The volume per atom of GaCuSe2 (chalcopyrite) is to be brought to 22.17 Å³, within 0.02 Å³. The required biaxial strain in the plane normal to [001] is found by runs with r2SCAN, done in the unnamed code. The runs are limited to -0.62, 0, +1.06 and +2.13 %.

The search is started at +1.06 %. The result is 22.00 Å³. The present value is too low. The side to search is set by a known relation: stretching a crystal usually gives it more volume. Accordingly +2.13 % is used. It yields 22.18 Å³. This is within the tolerance, and the search ends. Interpolated between runs, the exact value 22.17 Å³ would lie at about +2.071 %.